A search of crystals of 5 elements for a specified formation energy

Among 12 crystals of 5 elements, one is sought whose formation energy equals −3.4385 eV/atom within 0.1000 eV/atom. The candidates are calculated one after the other with MACE-MPA-0+D3(BJ) in MACE.

Earlier calculations give the following values of mean nearest-neighbour distance for the candidates.

| candidate | structure | mean nearest-neighbour distance (Å) |
|---|---|---|
| AlGaIn2Sb3As | Pmm2 | 2.617 |
| Ba4HfSnPb2O12 | I4/mmm | 2.269 |
| KBaTiNbO6 | F-43m | 2.166 |
| Cd5Hg3Te6SeS | P1 | 2.717 |
| KLaZrSnO6 | P-42c | 2.183 |
| BaNaZrBiO6 | P4_2/mmc | 2.267 |
| LaYTaNbO8 | C2 | 1.987 |
| BaSr2ZrTi2O9 | P-3m1 | 2.148 |
| NaLiTaNbS6 | R3 | 2.371 |
| Cd2Bi2BrClO4 | Pm | 2.281 |
| Zr3Hf3SN6O2 | Cm | 2.165 |
| KLaZrSnO6 | P-42_1m | 2.180 |

Among crystals of 5 elements, a larger mean nearest-neighbour distance has in earlier results mostly gone with a higher formation energy, and the search is guided accordingly.

The first candidate is Zr3Hf3SN6O2, whose formation energy comes out as −2.0720 eV/atom. Since the value is too high, a candidate with a smaller mean nearest-neighbour distance is chosen, namely LaYTaNbO8 (1.987 Å). The calculation gives −3.3876 eV/atom. The result matches the target of −3.4385 eV/atom within the tolerance, so this crystal is the one looked for, found after two runs.